## Selecting from crystals of space group P4/mmm by density of states near the Fermi level

The workflow calculates the density of states near the Fermi level of 11 crystals of space group P4/mmm, one at a time. It stops when a result lies within 0.030 states/eV per atom of 0.203 states/eV per atom. The calculations use PBE in SIESTA.

The following table lists the mean nearest-neighbour distance of each candidate. These values come from earlier calculations.

```
candidate	mean nearest-neighbour distance (Å)
Ca2TiTaO6	2.113
CoNiSi2	2.426
Zn2Al3Ni5	2.492
TaCo2Ir	2.642
Ti2CuPt	2.687
ZrNbPb2O6	2.223
Hf2NiRu	2.781
GaPt6Pb	2.787
MgCuPb2O4	2.080
Cd2Hg2SO3	2.348
Cu2AgPt	2.647
```

Earlier results cover crystals of space group P4/mmm. They show that a larger mean nearest-neighbour distance mostly comes with a higher density of states near the Fermi level. The workflow uses this to pick candidates.

The first candidate is MgCuPb2O4. Its density of states near the Fermi level comes out as 0.133 states/eV per atom.

The value falls short of the target. A crystal with a larger mean nearest-neighbour distance is chosen next: Ca2TiTaO6, at 2.113 Å. It gives 0.211 states/eV per atom.

The target of 0.203 states/eV per atom is met by this crystal. The search stops after two runs.